### Screening crystals that contain magnesium by effective hole mass

We search 12 crystals that contain magnesium for one with an effective hole mass of 0.6 mₑ, within 0.1 mₑ. Each candidate is calculated in turn with PBEsol in VASP.

From earlier calculations, the candidates have the following band gaps.

```
candidate            band gap (eV)
Mg4Ga2O7 (P6_3/mmc)            2.5
Mg4CdS5 (P3m1)                 2.1
MgZn2CdSe3S (Cm)               1.3
Mg4CdO5 (Immm)                 2.3
Mg4PbS5 (I4/mmm)               0.5
MgZn5Se3S3 (Pm)                1.5
Mg4Si3GeN8 (P1)                3.7
MgZnCd2TeSe3 (P1)              1.0
Mg4ZnO5 (Immm)                 3.2
Mg2Zn5CdO8 (Cm)                0.8
Mg3ZnCd4Te8 (I-4m2)            1.2
Mg3CdS4 (Amm2)                 2.5
```

Among crystals that contain magnesium, a larger band gap has in earlier results mostly gone with a larger effective hole mass, and we use this to pick the next candidate.

Our first choice is MgZnCd2TeSe3, with a result of 0.2 mₑ.

That falls short. A crystal with a larger band gap is next, namely MgZn5Se3S3 at 1.5 eV, giving 0.4 mₑ.

From the last two results, a linear estimate suggests a band gap of about 2.0 eV. We take Mg4CdS5, the nearest remaining crystal at 2.1 eV, and get 0.6 mₑ.

The search ends here, since this crystal is the one sought.